Among 13 crystals that contain indium, we look for one with a band gap of 1.03 eV, within 0.10 eV, calculating the band gap with mBJ in VASP for one candidate at a time. The crystal structures had been relaxed with r2SCAN before these calculations. For guidance we list the known mean atomic mass of each candidate:

```
candidate,mean atomic mass (u)
In2BN3 (P6_3mc),47.08
V2GaInO8 (P-1),34.53
Sc3Al2InN6 (Cm),32.31
ZnIn4CdSe8 (C2),90.63
In2Ag2TeSe3 (C2),101.24
Ba2InSbO6 (Fm-3m),60.72
CaAlInTe2S2 (C2),71.60
In2TeS4 (I4/m),69.35
Al3InSb4 (P-43m),85.35
In3Sb2As (Imm2),110.48
In3AsP2 (Pmm2),80.22
InCdSbS (R3m),95.26
ZnAlInO4 (Imma),38.74
```

Among crystals that contain indium, a higher mean atomic mass has mostly gone together with a smaller band gap in earlier results. This trend guides which candidate we try next. First in line is Ba2InSbO6. Its band gap is 2.62 eV. This is too high, so we turn to a crystal with a higher mean atomic mass: In2Ag2TeSe3, whose mean atomic mass is 101.24 u. It gives 0.97 eV. This meets the target of 1.03 eV within the tolerance, so the search ends with this crystal.